Calculations with LDA in VASP 6.6.1 serve to locate the pressure at which Sr2HfSnO6 (P4/mmm) reaches a minimum direct gap of 4.7 eV, within 0.1 eV. The available settings were limited to 0, 3, 6, 9 and 12 GPa.

Starting at 3 GPa, the calculation gives 4.1 eV.

Since the value is below the target and a single run gives no direction, a second run follows at 6 GPa, giving 4.3 eV.

From a linear estimate through the last two runs, the target lies near 12.0 GPa, so the next run is at 12 GPa, the closest setting available. It gives 4.7 eV.

This is within the tolerance, and the search ends after three runs.